Finding the biaxial strain in the (0001) plane at which Si3Ge2C (P3m1) reaches a target density of states near the Fermi level

The density of states near the Fermi level of Si3Ge2C (P3m1) should come to 0.219 states/eV per atom, within 0.006 states/eV per atom. Calculations in VASP 6.6.1 with r2SCAN show at which biaxial strain in the (0001) plane this happens. Structure relaxation precedes these calculations and uses PBEsol. Runs are possible only at -4.5, -3, -1.5 and 0 %.

At -3 %, the first result is 0.172 states/eV per atom. That is too low. One run does not show which way to go, so a second run follows at -1.5 %. It gives 0.125 states/eV per atom.

The last two runs, joined by a straight line, point to about -4.5 %. The next run, at -4.5 %, the nearest available setting, gives 0.223 states/eV per atom. That is within the tolerance. The search ends after three runs.